# Worked example: a target interlayer binding energy among sheets that contain selenium

Find, among 8 sheets that contain selenium, one with an interlayer binding energy of 0.197 J/m² within 0.003 J/m². Each candidate is calculated in turn with PBE+D3(BJ) in GPAW. Below, layer spacing for each candidate, taken from earlier calculations.

```
candidate                           form  layer spacing (Å)
TiTeSe              parallel, Se over Ti              6.495
HfSeS                parallel, S over Se              6.522
PtTeSe           turned 180°, Te over Se              6.426
GaSe             turned 180°, Se over Se              8.615
ZrTeSe           turned 180°, Se over Te              6.982
Al2TeSe    turned 180°, Se over a hollow              8.322
HfTeSe              parallel, Te over Se              7.041
SnSeS            turned 180°, Se over Se              5.902
```

Earlier results for sheets that contain selenium show that a larger layer spacing mostly goes with a lower interlayer binding energy. This guides the choice.

Calculating HfTeSe first yields an interlayer binding energy of 0.287 J/m². The result is above the target, so we move to a larger layer spacing and take Al2TeSe, at 8.322 Å. Result: 0.276 J/m². This is too high, so a crystal with a larger layer spacing comes next: GaSe, with a layer spacing of 8.615 Å. It gives 0.196 J/m². Its value matches 0.197 J/m² within the tolerance, so this is the crystal looked for.